**Tuning the band gap of CaH2 (Pnma) by shear strain between [001] and [100]**

At which shear strain between [001] and [100] the band gap of CaH2 (Pnma) reaches 2.621 eV, within 0.005 eV, is determined below by a series of LDA (VWN) calculations in FLEUR MaX-R8.1. Before these calculations, all structures were relaxed with PBE. The available runs are restricted to the settings 0, +2.25, +4.5 and +6.75 %.

At 0 %, the first run yields 2.730 eV.
Because the initial run was made at the extreme setting and its value was too high, the search could continue in one direction only. At +2.25 % the value is 2.721 eV.
Moving further in the same direction, to +6.75 %, gives 2.623 eV, since the previous step was insufficient.
The value is within the tolerance of the target, so the search stops here, after three runs in total.